Target: a density of 12.5 g/cm³ (tolerance 0.4 g/cm³) among 14 crystals of two elements. I run PBE in the unnamed plane-wave code on one candidate after another.

The mean atomic mass is already known for every candidate:

| candidate | mean atomic mass (u) |
|---|---|
| Ta2N (Cmmm) | 125.30 |
| CdTe5 (P6/mmm) | 125.07 |
| Ca3F (P4/mmm) | 34.81 |
| BN (wurtzite) | 12.41 |
| BeTe (I-43d) | 68.31 |
| CsH (P6_3/mmc) | 66.96 |
| Y3Ti (I4/mmm) | 78.65 |
| Ga2Tl (P6_3/mmc) | 114.61 |
| OsH (wurtzite) | 95.62 |
| NaH8 (Pm-3m) | 3.45 |
| Al2Co (P6/mmm) | 37.63 |
| CaB6 (Pm-3m) | 14.99 |
| TiAl3 (Cu3Au type) | 32.20 |
| Zr4Sb (P4/nbm) | 97.33 |

I go by a trend from earlier results for crystals of two elements: the ones with a higher mean atomic mass mostly also have a higher density.

For Al2Co, the first candidate, the density is 3.9 g/cm³.

Since the value is too low, I pick Ga2Tl, whose mean atomic mass is higher at 114.61 u. Result: 8.0 g/cm³.

Below target, so I go to Ta2N, with a higher mean atomic mass of 125.30 u, and get 12.4 g/cm³.

That is within tolerance: Ta2N gives 12.4 g/cm³. Total: three runs.